Selection by band gap within crystals of space group Imm2

A search was undertaken among 11 crystals of space group Imm2 for a band gap of 2.3 eV, within 0.1 eV. Candidates are treated individually, with PBEsol+D3 in SIESTA. The volume per atom of each candidate is known from earlier calculations and is listed below.

```
candidate  volume per atom (Å³)
Ga3AsP2                    21.0
In3SbAsP                   29.1
In3AsP2                    26.3
KNO2                       17.9
Mg6SiGeSn                  22.4
LiNO2                       9.8
GaIn2As3                   26.3
NaNO2                      12.9
Al3AsP2                    21.2
GaIn2Sb3                   32.4
Ga5Sb4As                   27.4
```

Within crystals of space group Imm2, earlier results suggest that the band gap is mostly smaller where the volume per atom is larger. The candidates are chosen with this in mind.

The search started from Ga3AsP2, for which the calculated band gap is 1.4 eV. As the value is too low, the search moved to a smaller volume per atom, taking NaNO2 (12.9 Å³). The outcome was 2.3 eV. This crystal is therefore the one sought, and the search is concluded after two runs.